At which strain along [0001] under uniaxial stress does the volume per atom of MgHfZnSnO6 (R3) reach 11.27 Å³, to within 0.01 Å³? Calculations with PBEsol in VASP answer the question. The available runs cover -1.2, 0, +1.2 and +2.4 % and nothing in between.

The first run, at 0 %, gives 11.32 Å³.

So far the result is too high, and stretching a crystal usually gives it more volume. That points the search toward -1.2 %, where the value becomes 11.25 Å³. The result for -1.2 % and the result for 0 % lie on either side of 11.27 Å³, and these two settings are neighbours, so nothing in between is available. Neither value is within the tolerance. The closest is 11.25 Å³, obtained with -1.2 %, and a straight line between the two results reaches the target at about -0.9 %.